Calculations with PBE in Quantum ESPRESSO are made for one candidate at a time, to find which of 10 crystals of space group P2/m has an effective hole mass of 2.29 mₑ within 0.08 mₑ. The candidates are listed below together with their band gap, taken from earlier calculations.

| candidate | band gap (eV) |
|---|---|
| YSc2InN4 | 0.8 |
| Sc2InBN4 | 0.4 |
| LaSc2AlN4 | 0.4 |
| VAlCd4O8 | 0.4 |
| ZrHf3O8 | 3.7 |
| HfTi3O8 | 2.0 |
| ZrSi2GeO8 | 1.5 |
| Y2ScAlN4 | 0.3 |
| ZrTi3O8 | 2.0 |
| ScAlIn2N4 | 0.7 |

Earlier results for crystals of space group P2/m indicate that a larger band gap mostly comes with a larger effective hole mass, and the candidates are chosen with this in mind. The search starts with LaSc2AlN4, giving 0.40 mₑ. The value lies below the target. The next candidate, HfTi3O8, has a larger band gap (2.0 eV) and yields 2.37 mₑ. The crystal sought is thus found after two runs.